# Screening crystals that contain sulfur for a chosen minimum direct gap

Our goal is a crystal with a minimum direct gap of 2.40 eV, allowing 0.08 eV either way. There are 13 crystals that contain sulfur to choose from, and each calculation, done with PBE+D3(BJ) in GPAW 26.7.0, covers one of them. All crystal structures were first relaxed with PBE, and the calculations were then done on those structures.

For every candidate the mean atomic mass is already known. Here it is:

| candidate | structure | mean atomic mass (u) |
|---|---|---|
| AlGaIn2S6 | R3 | 52 |
| Li2GeS3 | Cc | 30 |
| ZnS | P3m1 | 49 |
| Li3PS4 | I-42m | 23 |
| MgSO4 | Cmcm | 20 |
| Mg3HgS4 | P3m1 | 50 |
| KNa2S3 | Amm2 | 30 |
| MgZnCdS3 | P3m1 | 50 |
| Cd2SeS | P-4m2 | 84 |
| NaBiS2 | Fdd2 | 74 |
| Ba2SI2 | Ibam | 112 |
| Cd6TeSe2S3 | P31m | 88 |
| Zn2SeS | P3m1 | 60 |

For crystals that contain sulfur, earlier results show the mean atomic mass and the minimum direct gap mostly moving in opposite directions, so a higher mean atomic mass suggests a smaller minimum direct gap. That guides our choice.

1. Starting with MgZnCdS3, we get 1.69 eV.
2. This is too low, so a crystal with a lower mean atomic mass is chosen next: Li2GeS3, with a mean atomic mass of 30 u. It gives 2.39 eV.

This crystal fits the target, and the search is done.